For SnS2 (Fd-3m), the lattice parameter a is to be brought to 10.4307 Å, within 0.0200 Å, by varying the share of S replaced by Se. Calculations with PET-MAD-S 1.6 in UPET 0.3.1 supply the values. Results can be obtained at 0, 25, 50, 87.5 and 100 %, but not at intermediate settings.

The first run, at 50 %, gives 10.6658 Å. A second point is needed, as the first is too high and says nothing about the trend. At 25 % the value is 10.5440 Å.

The last two runs, joined by a straight line, meet the target near 2 %. Of the available settings, 0 % is closest. It gives 10.4218 Å. This is within the tolerance, and the search ends.